Searching crystals of four elements for a chosen minimum direct gap

Here we look for a crystal with a minimum direct gap of 2.7 eV, within 0.1 eV, among 10 crystals of four elements. One candidate at a time is calculated with r2SCAN using VASP 6.6.1. Before we start, let's look at the mean nearest-neighbour distance of each candidate, as found in earlier calculations.

```
candidate,structure,mean nearest-neighbour distance (Å)
BaMgSe2O7,Ama2,1.850
MgCd2HgS4,Cm,2.502
CaHfAl2O6,R32,1.929
BaCaTi2O6,Pmm2,2.041
Ti2SnPb3O9,P4mm,2.056
ScGe4Bi3Te10,Pm,2.838
Rb2TaNbO6,Fm-3m,2.187
BaSr2Ti3O9,P-3m1,2.129
Mg5TeSe3S,Imm2,2.567
ZrSi2GeO8,C2/m,1.824
```

For crystals of four elements, earlier results show a common pattern: when the mean nearest-neighbour distance is larger, the minimum direct gap is mostly smaller. Let's use that to pick candidates. The first candidate is Rb2TaNbO6, and its minimum direct gap comes out as 2.1 eV. This is too low, so a crystal with a smaller mean nearest-neighbour distance is taken next: Ti2SnPb3O9, with 2.056 Å. It gives 2.5 eV. Using a straight line through the two latest results, the estimate is a mean nearest-neighbour distance of about 1.991 Å. Of the candidates left, BaCaTi2O6 (2.041 Å) is closest, and its result is 2.7 eV. This is the crystal we were looking for, so the search is finished.